We search 12 crystals of space group P1 for a band gap of 2.222 eV, within 0.030 eV, and calculate the band gap for one candidate at a time with r2SCAN+rVV10 in VASP.

For every candidate, the mean atomic mass is already known. The table shows these values.

```
candidate     mean atomic mass (u)
Ge4Sn4SeS7                    66.8
Re2S4Cl5                      61.6
K8TiPbO8                      38.7
Re2Cl5O4                      55.8
Sn8Se5S3                      90.0
Ge5Sn3Se8                     84.4
Sn3Sb6Te7Se5                 113.1
Sn8Se7S                       95.9
W3Te4S2                      125.1
Ge2SeS                        64.1
Ge4Sn4Se7S                    84.4
SnSb2TeSe3                   103.8
```

Earlier results show a trend for crystals of space group P1. When their mean atomic mass is higher, their band gap is mostly smaller, so I let this guide the choice. We start with W3Te4S2, whose band gap comes out at 0.978 eV. The value falls short of the target. We therefore try Ge2SeS, which has a lower mean atomic mass of 64.1 u, and obtain 1.149 eV. To raise the result, we look for a crystal with a lower mean atomic mass. K8TiPbO8, at 38.7 u, gives 2.234 eV. This ends the search: K8TiPbO8 gives 2.234 eV, close enough to the target, after three runs.